**Matching a target shear modulus within a set of crystals that contain gallium**

Suppose we need a crystal with a shear modulus of 17.49 GPa, within 1.00 GPa, and we have 13 crystals that contain gallium to choose from. The shear modulus is calculated with PET-OMat-S in UPET 0.3.1, one candidate at a time.

For each candidate we also know the mean nearest-neighbour distance from previous calculations. These values are collected in the following table.

| candidate | mean nearest-neighbour distance (Å) |
|---|---|
| SrGaNi2Si (I4mm) | 2.502 |
| GaIn4Sb5 (R3m) | 2.819 |
| Al6GaBP8 (P1) | 2.255 |
| Ga3In4P7 (R3m) | 2.459 |
| Al3GaSb2As2 (Fmm2) | 2.557 |
| AlGa5As2P4 (Cm) | 2.398 |
| Ga2BSbAs2 (P3m1) | 2.319 |
| Sc2AlGaN4 (Pm) | 1.970 |
| TiGa5Cu2 (I4/mmm) | 2.677 |
| Ga5InSbAs2P3 (Pm) | 2.443 |
| GaIn2Sb3 (Imm2) | 2.756 |
| Al2Ga2SbAs2P (Ama2) | 2.475 |
| Al2GaIn5P8 (Amm2) | 2.446 |

To choose among the candidates, we rely on earlier results for crystals that contain gallium. In those, a larger mean nearest-neighbour distance has mostly been accompanied by a lower shear modulus. A first calculation for Sc2AlGaN4 gives 54.21 GPa. This is too high, so we next try a crystal with a larger mean nearest-neighbour distance: GaIn2Sb3, whose mean nearest-neighbour distance is 2.756 Å. It gives 19.37 GPa. Estimate by straight line: mean nearest-neighbour distance ≈ 2.798 Å. Next GaIn4Sb5 (2.819 Å): 17.65 GPa. Since this result falls within the tolerance, we have found the crystal that matches 17.49 GPa, after three runs.